The task is to find, among 16 crystals that contain selenium, a crystal with a band gap of 0.809 eV, within 0.200 eV. Candidates are calculated one at a time with TASK in GPAW. Prior to these calculations, the structures were relaxed with r2SCAN.

Each candidate is listed below with its mean atomic mass, which is already known.

```
candidate             mean atomic mass (u)
Zn3CdSe4 (Pmm2)                       78.1
SnSe2 (I-42d)                         92.2
Be2SeS (P-4m2)                        32.3
In4Cu2AsPSe4 (C222)                   84.0
Cd6Te3Se2S (P3m1)                    103.9
MgAg2SnSe4 (I-42m)                    84.3
GaAuSiSe4 (I-4)                       87.2
ZnBeSe2 (P-4m2)                       58.1
Ge2Sn2TeSe3 (P4/mmm)                  93.4
Hg6Te3Se2S (P3m1)                    148.0
GaAgHg2Se2S2 (Fmm2)                  100.1
MgHg3Se4 (Pm)                        117.7
HfSe2 (I-42d)                        112.1
GaAgSiSe4 (I-4)                       74.5
K2Se (antifluorite)                   52.4
Cd2SeS (P3m1)                         84.0
```

The choice of candidates follows a trend seen in earlier results for crystals that contain selenium, where a higher mean atomic mass mostly goes with a smaller band gap.

The first candidate is GaAgSiSe4, with a calculated band gap of 2.876 eV. Too high. Moving to a higher mean atomic mass, the next candidate is HfSe2 (112.1 u), with a result of 2.811 eV. This is above the target, so the next candidate has a higher mean atomic mass: Hg6Te3Se2S, with a mean atomic mass of 148.0 u. It gives 0.000 eV. Since the value falls short of the target, a crystal with a lower mean atomic mass is chosen next. This is MgHg3Se4, at 117.7 u, which gives 0.809 eV. The target of 0.809 eV is met by MgHg3Se4, at 0.809 eV. The search took four runs.